Target: an elastic constant C11 of 153 GPa, within 10 GPa. Candidates: 11 crystals of space group P-3m1. Method: PET-MAD-S 1.6 in UPET, one candidate per run. Previous calculations provide the following mean nearest-neighbour distance for the candidates.

| candidate | mean nearest-neighbour distance (Å) |
|---|---|
| AgAuPd2Sn2 | 2.77 |
| CsTlBr2 | 3.44 |
| YGa2N3 | 2.20 |
| HfMoN2 | 2.24 |
| Ba2CaF6 | 2.49 |
| SiSn5 | 2.72 |
| Lu2GaInSe6 | 2.73 |
| Ca2NF | 2.44 |
| Lu2ScCd9 | 3.13 |
| TiNbN2 | 2.15 |
| CaCd2P2 | 2.69 |

The choice of the next candidate follows a trend from earlier results for crystals of space group P-3m1: where the mean nearest-neighbour distance is larger, the elastic constant C11 is mostly lower.

Run 1: Lu2GaInSe6, with an elastic constant C11 of 45 GPa.

This is too low, so the next candidate has a smaller mean nearest-neighbour distance: Ba2CaF6, with 2.49 Å. It gives 93 GPa.

The last two results define a straight line that reaches the target at a mean nearest-neighbour distance of about 2.19 Å. The next candidate, YGa2N3 (2.20 Å), gives 381 GPa.

By a linear estimate, the target corresponds to a mean nearest-neighbour distance of about 2.43 Å. Among the remaining crystals, Ca2NF at 2.44 Å is closest. It gives 147 GPa.

The target is met by Ca2NF, at 147 GPa, after four runs.